# Strain along [111] under uniaxial stress as a handle on the volume per atom of Ni (fcc)

Let's find, for Ni (fcc), the strain along [111] under uniaxial stress at which the volume per atom is 10.940 Å³, allowing 0.009 Å³ either way. The calculations are done with MACE-MPA-0 in MACE. Here the choice is fixed in advance: a run is possible at -1.5, -0.75, 0, +0.75 and +1.5 % and at no other setting.

Starting with 0 %, the result is 10.916 Å³.

So far the result is too low. We know that stretching a crystal usually gives it more volume. That points us to +1.5 %, which comes out at 11.004 Å³.

From a linear estimate based on the last two runs, the target should be near +0.41 %, so the next run is at +0.75 %, the nearest available, giving 10.959 Å³.

No available setting works. The target of 10.940 Å³ lies between the results for 0 % and +0.75 %, two neighbouring settings, yet both miss the tolerance. Of the two, +0.75 % is closest with 10.959 Å³. Drawing a line between them, we would hit the target near +0.42 %.

Below is every run from the steps above, kept in the order they happened.

\begin{tabular}{lr}
\hline
strain (\%) & volume per atom (Å³) \\
\hline
0 & 10.916 \\
1.5 & 11.004 \\
0.75 & 10.959 \\
\hline
\end{tabular}